We search 9 crystals that contain oxygen for a shear modulus of 49.04 GPa, within 2.00 GPa, calculating one candidate at a time with MACE-MPA-0 in MACE.

The table below collects the formation energy of each candidate, as earlier calculations give it.

```
candidate           formation energy (eV/atom)
Ca2TiRuO6 (P4/mmm)                     -2.5307
Hf2ZnO5 (Cmcm)                         -3.1253
Sr2ZrSnO6 (Fm-3m)                      -2.8696
MgAlInO4 (R3m)                         -2.5481
Pb2SO (R-3m)                           -0.7362
ScNbO4 (P2_1/c)                        -3.0400
MgZn4CdO6 (Cmmm)                       -1.5675
Li2ZnSi2O6 (P2)                        -2.5240
ZrSi2GeO8 (Pm)                         -2.5967
```

Earlier results for crystals that contain oxygen show that those with a higher formation energy mostly have a lower shear modulus. We use that to pick which candidate to try.

Our first calculation, for ZrSi2GeO8, gives a shear modulus of 136.34 GPa. The result is above the target, so we go for a higher formation energy. With Pb2SO, at -0.7362 eV/atom, we get 9.29 GPa. We take a linear estimate through the last two results: a formation energy of about -1.3183 eV/atom. The best match left is MgZn4CdO6, at -1.5675 eV/atom, which gives 60.11 GPa. We stop the search at this point. Every result so far, read together with the search rule, points to a formation energy from -1.5675 eV/atom to -0.7362 eV/atom. None of the remaining candidates sits in that interval. Of everything we computed, MgZn4CdO6 comes closest with 60.11 GPa.